This section asks which of 10 crystals of space group Amm2 that contain tin reaches a shear modulus of 19.97 GPa, to within 1.00 GPa. Candidates are calculated one by one with PET-OMat-S in UPET.

The candidates are listed below together with their mean nearest-neighbour distance. Each value is taken from earlier calculations.

```
candidate,mean nearest-neighbour distance (Å)
GaCuAg5Sn,2.8781
MgSn3O4,2.1143
La2AuPt3Sn4,2.8421
Ni2CuAu3Sn2,2.6219
Co2CuAg3Sn2,2.6765
NiCu2Sn,2.5964
Si5Ge2Sn,2.4234
Cu3Ag3Sn2,2.7523
CuAg3Pd2Sn2,2.8494
Ni5AgSn2,2.6001
```

Earlier results for crystals of space group Amm2 that contain tin point to a relation between mean nearest-neighbour distance and shear modulus. A larger mean nearest-neighbour distance mostly comes with a lower shear modulus. The search is guided by this relation.

Beginning with NiCu2Sn, the calculated shear modulus is 47.55 GPa. The result is above the target. The next candidate, GaCuAg5Sn, has a larger mean nearest-neighbour distance of 2.8781 Å and gives 14.10 GPa. Line through the last two results: mean nearest-neighbour distance ≈ 2.8287 Å. Nearest candidate left is La2AuPt3Sn4 at 2.8421 Å. It gives 15.88 GPa. A result that is too low calls for a smaller mean nearest-neighbour distance. The candidate Cu3Ag3Sn2 has 2.7523 Å. It yields 17.88 GPa. A straight line through the last two results puts the target at a mean nearest-neighbour distance of about 2.6585 Å. Of the crystals left, Co2CuAg3Sn2 comes nearest (2.6765 Å) and gives 20.56 GPa. The result meets the target of 19.97 GPa within the tolerance. This crystal is the one sought, and the search ends after five runs.